# A wanted mean nearest-neighbour distance within a set of crystals that contain antimony

Which of these 15 crystals that contain antimony has a mean nearest-neighbour distance of 2.4701 Å, within 0.0200 Å? We calculate the mean nearest-neighbour distance with HSE06 in the unnamed code, one candidate at a time. To guide the search we use the mean atomic mass, already known for each candidate and listed below.

\begin{tabular}{lrr}
\hline
candidate & structure & mean atomic mass (u) \\
\hline
NiCuPdSb & Pmmm & 87.60 \\
Ni4Sn2BiSb & I4/mmm & 100.37 \\
Ga2SbP & P-4m2 & 73.05 \\
PtSb2 & Pa-3 & 146.20 \\
Sc2BiSbS4 & C2 & 68.61 \\
ZrNi2Sb & P6\_3/mmc & 82.59 \\
GeSb & Pmna & 97.19 \\
AlGa2Cd3Sb3Te3 & Cm & 104.31 \\
Al6SbAs4P & P3m1 & 51.19 \\
AlGaIn2Sb4 & R3m & 101.67 \\
AlSb & zinc blende & 74.37 \\
BiSb & R3m & 165.37 \\
LuSbO4 & I4\_1/a & 60.12 \\
SnSb & Pmna & 120.23 \\
Al2GaCd3Sb3Te3 & Cm & 100.75 \\
\hline
\end{tabular}

The search is guided by a trend seen in earlier results for crystals that contain antimony, where a higher mean atomic mass mostly goes with a larger mean nearest-neighbour distance.

We start with PtSb2. Its mean nearest-neighbour distance is 2.6809 Å. Too high. We therefore choose SnSb, with a lower mean atomic mass of 120.23 u, and obtain 3.0388 Å. With SnSb, the result moved away from the target although the mean atomic mass pointed the other way. We take this into account and go on. To bring the result down, we pick a crystal with a lower mean atomic mass, namely Al6SbAs4P at 51.19 u. The calculation gives 2.4600 Å. This result agrees with 2.4701 Å within the tolerance, and the search ends with this crystal after three runs.